In this exercise, the biaxial strain in the (0001) plane is varied until the density of ScAlN2 (P3m1) lies within 0.010 g/cm³ of 3.316 g/cm³. The density is calculated with LAK in VASP. For this exercise, the available settings are limited to -4.5, -3, -1.5 and 0 %.

A first calculation at -1.5 % yields 3.338 g/cm³. So far the result is too high, and it is known that stretching a crystal usually lowers its density. The search therefore continues with 0 % and obtains 3.281 g/cm³. Between the neighbouring settings -1.5 % and 0 %, the results bracket 3.316 g/cm³, yet both miss the tolerance. Of the two, -1.5 % comes closest with 3.338 g/cm³. Interpolating linearly, the target would be reached near -0.9 %.